Which of 9 crystals that contain indium has a formation energy of -1.44 eV/atom, within 0.06 eV/atom? Candidates were calculated one at a time using MACE-MPA-0 in MACE. From earlier calculations, the volume per atom was available for every candidate:

| candidate | volume per atom (Å³) |
|---|---|
| AlInO3 (Imma) | 10.291 |
| Li4ZnIn2Co (R3m) | 16.058 |
| Al2In3As4P (R3m) | 26.336 |
| GaInAsN (R3m) | 19.491 |
| In2Ni3Sn (P6/mmm) | 17.480 |
| GaInCu2Pd2 (P-6m2) | 15.193 |
| InAg4 (Ccce) | 21.270 |
| InBi5 (P-62m) | 31.116 |
| YSc3InN5 (Imm2) | 12.476 |

For crystals that contain indium, earlier results indicated that the formation energy was mostly higher where the volume per atom was larger. The search made use of this.

1. The first candidate was GaInAsN, with a formation energy of -0.10 eV/atom.
2. Since the value exceeded the target, AlInO3 was chosen for its smaller volume per atom of 10.291 Å³. The result was -2.36 eV/atom.
3. A straight line through the last two results put the target at a volume per atom of about 14.036 Å³. Of the remaining candidates, GaInCu2Pd2 came nearest (15.193 Å³) and gave -0.29 eV/atom.
4. A linear estimate from the last two results placed the target near a volume per atom of 12.470 Å³. The closest remaining candidate, YSc3InN5 at 12.476 Å³, returned -1.43 eV/atom.

The requirement was met, and no further crystals were examined.